Finding the biaxial strain in the (0001) plane that gives PbBi6Te10 (R-3m) the wanted minimum direct gap

The question is at which biaxial strain in the (0001) plane the minimum direct gap of PbBi6Te10 (R-3m) reaches 0.42 eV, within 0.01 eV. We answer it with PBE+D3(BJ) calculations in Quantum ESPRESSO 7.5. Runs exist for -2.25, -1.5, -0.75 and 0 %. Those are the only settings we can pick from.

We start at 0 % and get 0.30 eV.

So the opening run was at the edge of the range, and it gave too low a value. There is no room to go further out, which means every remaining candidate is on one side. We take -1.5 % next and get 0.38 eV.

Using a straight line through the two latest runs, we'd expect the target at about -2.25 %. We run the nearest setting, -2.25 %, and get 0.42 eV.

That meets the target of 0.42 eV within the tolerance. The search took three runs in total.